Which of 12 crystals of space group R-3m has a basal-plane lattice thermal conductivity at 300 K of 8.0 W/(m K), within 0.8 W/(m K)? Candidates are calculated one by one with PET-MAD-S 1.6 in UPET.

Mean atomic mass is already known for all candidates:

<table>
<tr><th>candidate</th><th>mean atomic mass (u)</th></tr>
<tr><td>ScGaN2</td><td>35.67</td></tr>
<tr><td>KBiS2</td><td>78.05</td></tr>
<tr><td>NaTlO2</td><td>64.84</td></tr>
<tr><td>MgO</td><td>20.15</td></tr>
<tr><td>LaOF</td><td>57.97</td></tr>
<tr><td>KTlO2</td><td>68.87</td></tr>
<tr><td>KYTe2</td><td>95.80</td></tr>
<tr><td>Si3Ge3N8</td><td>29.59</td></tr>
<tr><td>NaInSe2</td><td>73.94</td></tr>
<tr><td>Ga3AlN4</td><td>36.52</td></tr>
<tr><td>Y2ScInN4</td><td>49.20</td></tr>
<tr><td>RbTlO2</td><td>80.46</td></tr>
</table>

Earlier results on crystals of space group R-3m show a trend: where mean atomic mass is higher, basal-plane lattice thermal conductivity at 300 K is mostly lower. Candidates are chosen with this in mind. Starting with MgO, the basal-plane lattice thermal conductivity at 300 K comes out as 21.5 W/(m K). The result is above target, so Y2ScInN4, with a higher mean atomic mass of 49.20 u, is next. It gives 9.4 W/(m K). From a linear estimate, the target lies at a mean atomic mass of about 52.56 u. LaOF has 57.97 u and yields 8.0 W/(m K). Target met. This crystal ends the search after three runs.